This section records a search for the pressure at which the volume per atom of ZrWSnSe6 (P3m1) equals 21.9 Å³ to within 0.1 Å³. All runs used rev-vdW-DF2 in Quantum ESPRESSO. I can only run the calculation at the following settings: 0, 2, 4 and 6 GPa.

A first calculation at 0 GPa gives 23.9 Å³. So far the value is too high. Since pressure lowers the volume per atom, I moved to 2 GPa, which gives 22.7 Å³.

A straight line through the last two runs reaches the target at about 3.3 GPa. The nearest setting available is 4 GPa, which gives 21.9 Å³. This is within the tolerance, so I ended the search here.

All runs are collected in the following table in the order in which they were carried out.

| pressure (GPa) | volume per atom (Å³) |
|---|---|
| 0 | 23.9 |
| 2 | 22.7 |
| 4 | 21.9 |